# Tuning the lattice parameter c of GaP (R-3m) through the pressure

At which pressure does GaP (R-3m) reach a lattice parameter c of 18.54 Å, within 0.03 Å? This is answered with PBEsol calculations in GPAW. Only the settings 0, 4, 8 and 12 GPa are available for calculation.

The first run, at 0 GPa, gives 19.19 Å. The search has so far given a value that is too high. We used the fact that pressure usually shortens the lattice parameters to choose the next setting. That setting is 4 GPa. The result is 18.93 Å. The last step moved toward the target without reaching it. Going further, the run at 8 GPa gives 18.72 Å. The last two runs, joined by a straight line, point to about 11.4 GPa. The closest available setting, 12 GPa, gives 18.54 Å. This result matches the target of 18.54 Å within the tolerance. The search ends here, after four runs.